# GaIn5N6 (Pmm2): adjusting biaxial strain in the (001) plane to reach a given volume per atom

Target: a volume per atom of 15.516 Å³ for GaIn5N6 (Pmm2), to within 0.030 Å³, by varying the biaxial strain in the (001) plane. Calculations were done with PBE in the unnamed plane-wave code. The settings open to us are limited to 0, +1.5, +3 and +4.5 %.

Starting at 0 %, we obtain 15.302 Å³.

At this stage the value is too low. Given that stretching a crystal usually gives it more volume, the next setting is +3 %, at 15.594 Å³.

Drawing a straight line through the last two results suggests about +2.2 %. The nearest setting we can use is +1.5 %, giving 15.459 Å³.

15.516 Å³ falls between the results for +1.5 % and +3 %, two adjacent settings, but neither result is within the tolerance, so no setting qualifies. The best is +1.5 %, with 15.459 Å³. A straight line between them meets the target at roughly +2.1 %.

For reference, the table below gives every run in the order it was made.

| strain (%) | volume per atom (Å³) |
|---|---|
| 0 | 15.302 |
| 3 | 15.594 |
| 1.5 | 15.459 |